Crystals that contain zinc: search for a given shear modulus

Among 13 crystals that contain zinc, we looked for a shear modulus of 12.3 GPa to within 0.8 GPa, calculating one candidate at a time with PET-MAD-S 1.6 in UPET.

Values of volume per atom for all candidates were available from earlier calculations:

```
candidate	structure	volume per atom (Å³)
MgZn2AsP	P3m1	18.210
ZnGa8Pt	C222	18.494
Zn4TeSeS2	Pm	22.486
MgZn5Hg2Te8	P3m1	30.832
Mg3Zn2Cd3Se3S5	Cm	24.054
Zn6BeHgS8	P3m1	19.672
Mg3Zn4CdSe8	P3m1	24.809
ZnHg2TeS2	Imm2	26.630
MgZnCd2S4	P3m1	23.198
MgZnCd6Hg2Te10	Pm	34.408
Mg3Zn6Cd3Se4S8	Cm	22.825
SrCa3Zn2P4	Amm2	26.792
ZnCdAsI	R3m	30.888
```

The choice followed earlier results for crystals that contain zinc, in which a larger volume per atom was mostly accompanied by a lower shear modulus.

For SrCa3Zn2P4, the first candidate, the result was 16.6 GPa. This was too high, so a crystal with a larger volume per atom came next: MgZn5Hg2Te8, whose volume per atom is 30.832 Å³. It gave 18.9 GPa. This went the wrong way for MgZn5Hg2Te8, contrary to the rule of thumb. Clearly the volume per atom did not account for everything, and the search continued. Since the result was too high, we chose MgZnCd6Hg2Te10, with a larger volume per atom (34.408 Å³). Its result was 12.4 GPa. This crystal met 12.3 GPa, which ended the search after three runs.